# Finding the biaxial strain in the (0001) plane that gives ZrSiC2 (P3m1) the wanted in-plane stress

I looked for the biaxial strain in the (0001) plane that brings the in-plane stress of ZrSiC2 (P3m1) to 3.217 GPa, within 0.300 GPa, using MACE-MPA-0 in MACE. We can only run at -1.5, -0.75, +0.75 and +1.5 %, which means the closest match among those is the best we can report.

The first run, at −0.75 %, gives −1.532 GPa. The value so far is too low. Since more stretching needs more tensile stress, the next setting to try is +1.5 %, which gave 3.064 GPa. That sits within the tolerance of the target, so no further runs are needed. Total: two runs.